## Which of the crystals that contain lead reaches a chosen minimum direct gap

We look among 10 crystals that contain lead for one whose minimum direct gap equals 2.44 eV to within 0.10 eV. Each candidate in turn receives a PBEsol calculation in GPAW 26.7.0. Previous calculations provide the formation energy of all candidates, and the following table summarizes them.

```
candidate    structure  formation energy (eV/atom)
Tl2SnPbI6       P4/mmm                      -0.604
Zn3Pb3SeS5        P3m1                      -0.506
Hg2Pb2Te3Se         Pm                      -0.233
Rb2CdPbF6       P4/mmm                      -2.409
ZrTiPb2Se6          Cm                      -0.752
CaHf2PbO6         Amm2                      -2.947
HfSi2PbO8        I-4m2                      -2.477
HfSnPb2O6       P4/mmm                      -1.986
ZrTi2Pb3O9          Cm                      -2.419
CdPbSe2             Cm                      -0.409
```

The choice of the next candidate follows a trend seen in earlier results for crystals that contain lead: a higher formation energy mostly comes with a smaller minimum direct gap. We take Zn3Pb3SeS5 first and obtain a minimum direct gap of 1.22 eV. This result is too low, so we turn to a crystal with a lower formation energy: HfSnPb2O6, whose formation energy is -1.986 eV/atom. It gives 2.41 eV. The crystal therefore satisfies the condition, and the search stops here.